For LaAlO3 (R-3c), we search for the pressure that brings the change in volume per atom to -2.896 %, allowing a deviation of 0.200 %. All runs use PBEsol in Quantum ESPRESSO 7.5. Only the following settings are available for runs: 3, 6, 9 and 12 GPa.

The first run, at 9 GPa, gives -4.102 %. The value is below the target. With only one run we do not yet know the direction, so we try 12 GPa and obtain -5.298 %. If the value changes linearly, the target lies at about 6.0 GPa. So we take 6 GPa, the nearest setting, and find -2.833 %. This result is close enough to the target of -2.896 %, and we stop here after three runs.

Here is the full list of runs from this exercise, kept in the order of calculation.

```
pressure (GPa)  change in volume (%)
9                             -4.102
12                            -5.298
6                             -2.833
```